This search asks which pressure gives S (P3_221) an effective hole mass of 0.41 mₑ, within 0.02 mₑ. The calculations are done with PBE+D3(BJ) in ABINIT 10.8.3. Runs can be done at 0, 1.5, 3 and 4.5 GPa, but not at any setting in between or beyond.

Our starting point is 1.5 GPa, which gives 0.61 mₑ. That is too high, and one run does not show which way to go, so a second run is made at 3 GPa. It gives 0.50 mₑ. A linear estimate from the last two runs points to about 4.2 GPa. We use 4.5 GPa, the nearest setting we can run, and obtain 0.41 mₑ. That is close enough to the target of 0.41 mₑ, so the search ends after three runs.